# GeBiSbTe4 (single layer): setting the electron affinity by strain along the line at right angles to a shortest lattice vector under uniaxial stress

The task: find the strain along the line at right angles to a shortest lattice vector under uniaxial stress at which the electron affinity of GeBiSbTe4 (single layer) comes to 4.32 eV, within 0.02 eV. The runs use PBE in VASP. Each run must use one of the listed settings. These are 0, +1, +2 and +4 %.

The first run, at +1 %, gives 4.25 eV. Below target. To learn which way to move, a second run is made at +2 %. It gives 4.32 eV. The result matches 4.32 eV within the tolerance. We stop here.